A screen of crystals that contain boron for a target mean nearest-neighbour distance

The target is a mean nearest-neighbour distance of 1.871 Å, within 0.020 Å. The candidates are 9 crystals that contain boron. One candidate at a time is calculated with PBEsol in VASP 6.6.1. The mean atomic mass of each candidate is already known. The table lists it.

```
candidate	structure	mean atomic mass (u)
GaB3Sb2As2	P3m1	61.94
GaBSbN3	Cm	40.72
ZnPd6BBi	P-6	102.63
ZrTa2B6	R-3m	57.55
GaIn2BN4	P3m1	45.78
CrWMo2B16	P-1	30.03
Al2B3Sb5	Imm2	69.52
Co2B	I4/mcm	42.89
WMoB8	C2/m	36.63
```

This search draws on earlier results for crystals that contain boron. In those, the mean nearest-neighbour distance was mostly larger when the mean atomic mass was higher. The next candidate is chosen accordingly. For ZrTa2B6, the first candidate, the mean nearest-neighbour distance is 2.008 Å. This is above the target. The next candidate should have a lower mean atomic mass. The choice is Co2B (42.89 u), which gives 2.098 Å. The step to Co2B went the wrong way. The rule of thumb does not always hold. The mean atomic mass is one factor among others. Since the value is too high, the next candidate has a lower mean atomic mass. That is CrWMo2B16, with 30.03 u. Its result is 1.847 Å. The linear estimate from the last two results is a mean atomic mass of roughly 31.26 u. WMoB8, with 36.63 u, is the closest of those left, and its result is 1.865 Å. This crystal is the one that was looked for.